## Finding the biaxial strain in the (0001) plane that gives CaMg2Sb2 (P-3m1) a chosen band gap

Using GLLB-SC in GPAW, we search for the biaxial strain in the (0001) plane at which the band gap of CaMg2Sb2 (P-3m1) equals 1.309 eV, give or take 0.020 eV. The crystal structures had been relaxed beforehand with a different method, PBEsol. Calculations are available only at 0, +1, +2 and +3 %, so the answer has to be one of these settings.

Starting at 0 %, we find 1.724 eV. Too high at the outermost setting: the remaining candidates all lie on one side. Moving to +2 %, we obtain 1.443 eV. Fitting a straight line to the last two runs puts the target at about +3.0 %. We take +3 %, as close as we can get, and find 1.314 eV. The result is therefore acceptable and no further runs are needed.